For O (C2/m), the pressure is sought at which the band gap equals 1.72 eV to within 0.05 eV. The band gap is calculated with MN15-L using VASP. The structures used here are those obtained from a relaxation with HSE06+D3. Only the settings 0, 1.5, 3, 4.5 and 6 GPa were available for the calculations.

The first run, at 0 GPa, gave 2.13 eV. Because the first run was made at the extreme setting and its result was too high, the search can proceed in one direction only. The run at 3 GPa followed and gave 1.49 eV. A straight line through the last two runs reaches the target at about 1.9 GPa. The nearest available setting, 1.5 GPa, gave 1.74 eV. The result agrees with the target of 1.72 eV within the tolerance, so no further runs are needed. The search took three runs.